Search over biaxial strain in the (10-10) plane for a target density of NiAs (NiAs type)

This search looks for the biaxial strain in the (10-10) plane that gives NiAs (NiAs type) a density of 7.61 g/cm³, within 0.01 g/cm³. All runs use PBE in CP2K. Calculations can be done for -1, 0, +1 and +2 % and for no other settings.

At 0 %, the first calculation gives 7.55 g/cm³. The result is too low. From physics, stretching a crystal usually lowers its density. That points to -1 % as the next setting. -1 % gives 7.61 g/cm³. The target was 7.61 g/cm³. This result is within the tolerance. No further runs are needed.